I now ask what strain along [111] under uniaxial stress brings the density of Ni3Ge (Cu3Au type) to 9.412 g/cm³, allowing a tolerance of 0.008 g/cm³. To find out, I carried out a series of r2SCAN+rVV10 calculations in the unnamed plane-wave code. The available data are limited to the settings -0.8, 0, +0.8 and +1.6 %.

I started the search at 0 %, where the value comes out as 9.466 g/cm³. The search has so far produced a value that is too high. As stretching a crystal usually lowers its density, the setting to try next is +1.6 %. Its result is 9.392 g/cm³. Drawing a straight line through the two most recent points, I expect the target at about +1.17 %. The nearest setting I can use is +0.8 %, giving 9.430 g/cm³. I have to conclude that none of the available settings is within the tolerance. The results for the neighbours +0.8 % and +1.6 % bracket the target of 9.412 g/cm³. Of these, +0.8 % comes closest, giving 9.430 g/cm³. A straight line through the two results would meet the target at roughly +1.18 %.

I summarise the runs of this section in the table below, keeping the order in which they were done.

```
strain (%),density (g/cm³)
0,9.466
1.6,9.392
0.8,9.430
```